The question is at which pressure the lattice parameter a of CaC2 (I4/mmm) reaches 3.694 Å, within 0.020 Å. Calculations with RPBE in GPAW 26.7.0 answer it. Calculations are available only at 0, 5, 10, 15 and 20 GPa.

The first run is at 10 GPa. It gives 3.726 Å. At this point the value is too high. The relevant fact is that pressure usually shortens the lattice parameters. This points to 20 GPa as the next setting. The run gives 3.590 Å. The results at 10 GPa and 20 GPa bracket the target. So 15 GPa, between these two, is tried next. It gives 3.651 Å. Between 10 GPa and 15 GPa the result passes the target of 3.694 Å. Neither of these neighbouring settings lands within the tolerance. There is no further setting between them. The closest is 10 GPa, giving 3.726 Å. Linear interpolation places the target at about 12.1 GPa.